**Finding the biaxial strain in the (10-10) plane at which HfCo6Ge6 (P6/mmm) has the required density**

At which biaxial strain in the (10-10) plane does the density of HfCo6Ge6 (P6/mmm) reach 9.745 g/cm³, within 0.020 g/cm³? This is answered with r2SCAN calculations in the unnamed code. The accessible settings are limited to -1.6, -0.8, 0, +0.8 and +1.6 %, and no intermediate values can be run.

The search starts at 0 %, which gives 9.636 g/cm³. At this stage the value is too low. Given that stretching a crystal usually lowers its density, -1.6 % is the setting to try next, and it gives 9.844 g/cm³.

The last two runs, joined by a straight line, put the target near -0.84 %. -0.8 % is the closest available setting and gives 9.739 g/cm³. That result lies within the tolerance, so the search stops here after three runs.